**Searching crystals that contain magnesium for a wanted band gap**

We have 14 crystals that contain magnesium. We want one with a band gap of 1.5 eV, give or take 0.2 eV. Each candidate is calculated in turn with mBJ in VASP 6.6.1. The atomic positions and cells had already been relaxed with PBEsol. We already know the mean atomic mass of every candidate. It is listed below:

```
candidate	structure	mean atomic mass (u)
Mg2ZnO3	P-3m1	27
Ca3MgO4	Pm-3m	26
MgSnO3	R-3	38
MgBeSe2	P3m1	48
CaMgSnO4	I4mm	35
Mg3Zn2CdO6	P3m1	34
Mg2SiGeO6	R3	25
Mg8Te3Se4S	R-3m	58
CaMg2Sb2	P-3m1	66
MgZnSiO4	Imma	26
Mg6ZnSe7	R-3m	55
Mg2ZrTiO6	R3	28
MgCdSn2O4	Pm	55
MgZnCd4Te6	Cm	109
```

Earlier results on crystals that contain magnesium help here. Where the mean atomic mass is higher, the band gap is mostly smaller. The next candidate is chosen on this basis.

We calculate Mg3Zn2CdO6 first. Its band gap is 3.2 eV.

Too high. The next choice is Mg8Te3Se4S, whose mean atomic mass is higher, at 58 u. Its result is 1.4 eV.

This is the crystal we were looking for. Its result matches the target, 1.5 eV.